We want to find the biaxial strain in the (001) plane at which the volume per atom of GaInSbAs (Pmm2) reaches 28.669 Å³, within 0.040 Å³. To answer this, we run calculations with PBEsol in CP2K. Our runs are limited to the settings -1.5, -0.75, 0, +0.75 and +1.5 %.

The first run, at 0 %, gives 29.128 Å³. The current value is too high, and stretching a crystal usually gives it more volume. The next setting is therefore −0.75 %. It returns 28.908 Å³.

We fit a straight line to the last two runs and find the target at roughly −1.56 %. Running at −1.5 %, the nearest available setting, gives 28.684 Å³. The result falls within the tolerance, so no further run is needed.

To keep track of the steps, the table below sets out every run in the order in which it happens.

```json
[
  {"strain (%)": 0, "volume per atom (Å³)": 29.128},
  {"strain (%)": -0.75, "volume per atom (Å³)": 28.908},
  {"strain (%)": -1.5, "volume per atom (Å³)": 28.684}
]
```